For Na3BS3 (C2/c), which share of S replaced by Se gives a lattice parameter a of 12.189 Å, within 0.020 Å? Each run is an r2SCAN calculation in GPAW 26.7.0. The calculations can be done at 0, 33.3, 66.7, 83.3 and 100 % and at no other setting.

The search begins at 100 %, with a result of 12.239 Å. The first run used a setting at one end of the range. Its result was too high. Only settings on one side remain. The next run uses 83.3 % and gives 12.197 Å. The result is close enough to the target 12.189 Å. No further run is needed.